**Finding a crystal with a given effective hole mass among crystals that contain tin**

Calculations with PBEsol in GPAW were run on 17 crystals that contain tin, one at a time, to find one whose effective hole mass reached 0.51 mₑ within 0.08 mₑ.

The band gap of each candidate was already known from earlier calculations:

```
candidate,structure,band gap (eV)
ZrSnPb2Se6,Cm,0.61
HfCd2SnO6,P4/m,1.01
Si2GeSn3N8,Imm2,0.87
K2Hg3Sn2S8,C2,1.27
ZrSnO4,Pc,3.05
Mg4TiSnO8,F-43m,3.00
Cs2Sn2Br3Cl3,P4mm,0.70
Zr2GeSnO8,I-42m,2.53
Hf3SnSe8,P-4,1.25
Y4Hf3SnO14,R-3m,3.31
Li2MgSnSe3S,Pc,1.93
Si5GeSn3C9,P31m,0.73
Rb2SnPbIBr5,Pmmm,0.57
TaCoSn,half-Heusler,1.06
Si10Ge5Sn,P1,0.36
ZnSnAsP,I2_12_12_1,0.32
TiSnS4,I-4,0.89
```

The next candidate was chosen using earlier results for crystals that contain tin, in which a larger band gap mostly came with a larger effective hole mass.

The first crystal calculated was Si10Ge5Sn, with a result of 0.15 mₑ. Below target, so the search went to TiSnS4, whose band gap of 0.89 eV is larger. Result: 0.77 mₑ. Linear estimate from the last two results: target at a band gap of about 0.67 eV. Closest remaining candidate was Cs2Sn2Br3Cl3 (0.70 eV). Result: 0.15 mₑ. Fitting a straight line to the last two results pointed to a band gap of about 0.81 eV. Next was Si2GeSn3N8, with 0.87 eV, the nearest available. Result: 0.82 mₑ. Since the value was too high, the next candidate needed a smaller band gap. Si5GeSn3C9, at 0.73 eV, was run and gave 0.47 mₑ. Its result lay within the tolerance, so this was the crystal looked for. The search ended after five runs.